Target: a density of 2.703 g/cm³, within 0.200 g/cm³, among 9 crystals of space group P-43m. Candidates are calculated one at a time with r2SCAN in GPAW 26.7.0.

Candidates and their known mean atomic mass:

```
candidate   mean atomic mass (u)
Li3NbS4                    30.25
Ta3SiGe4                  107.68
SrLi3GaTe4                 76.51
Mg4Cl5F3                   27.62
NaLi3TiSe4                 45.28
Nb2Cd3As4                  91.41
TaCu3Te4                  110.25
Li3SbTe4                   81.62
SiSn3C4                    54.03
```

For crystals of space group P-43m, earlier results indicate that mean atomic masses and densities mostly rise together. Candidates are chosen accordingly.

The search begins with TaCu3Te4, which gives 6.908 g/cm³. Too high. Next is NaLi3TiSe4, with the lower mean atomic mass of 45.28 u, giving 2.878 g/cm³. NaLi3TiSe4 meets the target of 2.703 g/cm³ with 2.878 g/cm³, after two runs.